A wanted band gap among crystals that contain aluminium

Among 9 crystals that contain aluminium, which one comes to a band gap of 3.579 eV, within 0.100 eV? To find out, G0W0@PBEsol calculations are run in VASP 6.6.1, one crystal at a time. The crystal structures were relaxed beforehand with PBEsol, a different method from the one used for these values. The mean atomic mass of each candidate is already known and is listed below.

```
candidate                  mean atomic mass (u)
CaLiAlF6 (P312)                            20.9
Ga3AlN4 (P3m1)                             36.5
Sc3AlN4 (P-43m)                            27.2
Al3InO6 (R3)                               29.2
Al2BN3 (P3m1)                              17.8
ScAlGaN3 (P3m1)                            30.6
LaAlO3 (cubic perovskite)                  42.8
Al3GaP4 (P-43m)                            34.3
AlCuW2O8 (P2)                              48.9
```

The choice is guided by a trend seen earlier for crystals that contain aluminium. Those with a higher mean atomic mass mostly show a smaller band gap.

1. The search begins with AlCuW2O8, whose band gap is 1.202 eV.
2. The result is too low. We move to a crystal with a lower mean atomic mass, Ga3AlN4 (36.5 u), which gives 3.621 eV.

The result is within the tolerance. This is the crystal we were searching for.